The question here is at which pressure the lattice parameter b of FeSe2 (Pnnm) reaches 5.670 Å, within 0.003 Å. We answer it with PBEsol calculations in VASP 6.6.1. The settings we can run are 0, 2, 4 and 6 GPa, and those are the only ones available to us.

Starting at 0 GPa, we get 5.694 Å. The result is too high. It helps to recall that pressure usually shortens the lattice parameters. Following that, we try 4 GPa, which gives 5.647 Å. A straight line through the two most recent points crosses the target at about 2.0 GPa. Running at the nearest setting, 2 GPa, gives 5.670 Å. This result is close enough to the target of 5.670 Å, which ends the search.